This search covers 11 crystals of space group P4mm, and the aim is a maximum zone-centre phonon frequency without LO shift of 398.02 cm⁻¹ within 8.00 cm⁻¹. Candidates are calculated one by one with PET-OMat-S in UPET. Earlier calculations give the mean nearest-neighbour distance of each candidate, as listed below.

```
candidate	mean nearest-neighbour distance (Å)
MnFe4Ni3Pd2	2.55
BaIn2Si2	2.89
MgV2C2	2.03
Au5Pd3	2.83
In2Ag2IBr2Cl	2.90
Fe2Cu2AsP	2.29
AlFeCoNi	2.46
SrZrGa4Pd4	2.62
NbCrW2P2	2.54
Co3Pd3Sb2	2.65
MnZnAlCu	2.60
```

For crystals of space group P4mm, earlier results point to a link: a larger mean nearest-neighbour distance usually comes with a lower maximum zone-centre phonon frequency without LO shift. The search uses this as a guide.

1. Starting with AlFeCoNi, the calculation gives 330.74 cm⁻¹.
2. The value lies below the target, so the search turns to a smaller mean nearest-neighbour distance and takes Fe2Cu2AsP, at 2.29 Å. This gives 394.37 cm⁻¹.

That value lies close enough to 398.02 cm⁻¹, and this crystal ends the search after two runs.